### Setting the mean nearest-neighbour distance of Nb6W (Fmmm) by adjusting the strain along [100] under uniaxial stress

Which strain along [100] under uniaxial stress brings the mean nearest-neighbour distance of Nb6W (Fmmm) to 2.7823 Å, give or take 0.0006 Å? The calculations below, done with PBEsol in VASP, settle it. Settings other than -2.4, -1.2, 0, +1.2 and +2.4 % could not be run, so only those values are covered.

First try: 0 %, which gives 2.7797 Å. Here the physics helps: stretching a crystal usually moves its atoms apart. With the current value too low, the search moves to +1.2 %, giving 2.7827 Å. At +1.2 %, with 2.7827 Å, the target of 2.7823 Å is met. In total it took two runs. Between the runs, an interpolation puts exactly 2.7823 Å at roughly +1.04 %.